### Matching a target band gap among crystals of space group P3m1

Target: a band gap of 1.966 eV, within 0.080 eV. Candidates: 16 crystals of space group P3m1. Method: HSE06@PBE in GPAW 26.7.0, one calculation per candidate. Before these calculations, the crystal structures were relaxed with PBE+D3(BJ). The mean atomic mass of each candidate is already known and is listed below.

| candidate | mean atomic mass (u) |
|---|---|
| AlBN2 | 16 |
| Al5Ga3Te2Se3S3 | 58 |
| W2MoSe2S4 | 83 |
| Al2In2Se3S | 69 |
| Pt2Sn2SeS7 | 78 |
| WMo3Se3S5 | 72 |
| Pb2I3Br | 146 |
| WMo3TeS7 | 69 |
| Cd2PI | 96 |
| SnTeSeO8 | 41 |
| GeSn3Se4S4 | 73 |
| Zr2Se3S | 75 |
| SnNCl | 56 |
| Ga3InSeS3 | 62 |
| Zn2PI | 72 |
| Hf5Se8S2 | 106 |

Among crystals of space group P3m1, a higher mean atomic mass has mostly gone with a smaller band gap in earlier results. That is used here to pick candidates.

For the first candidate, Zr2Se3S, the calculated band gap is 1.007 eV. Below target. Next is SnTeSeO8, chosen for its lower mean atomic mass (41 u), and it gives 2.688 eV. By a straight line through the two latest points, the target corresponds to a mean atomic mass of about 56 u. We pick SnNCl, at 56 u, and get 1.914 eV. That matches 1.966 eV closely enough, so this crystal is the one.